Share of P replaced by As needed for the target volume per atom of Al2Ga2P3N (Pm)

This report tracks a search for the share of P replaced by As that brings the volume per atom of Al2Ga2P3N (Pm) to 17.85 Å³ within 0.09 Å³, using PET-MAD-S 1.6 in UPET 0.3.1. At present, runs can be done only at 0, 33.3, 66.7 and 100 %.

The first result, at 66.7 %, is 19.01 Å³. Too high. One point gives no direction, so the second run is at 100 %, giving 19.62 Å³. By a straight line through the last two points, the target lies near 3 %. At 0 %, the closest available, the result is 17.90 Å³. The target, 17.85 Å³, is met within tolerance. Search complete.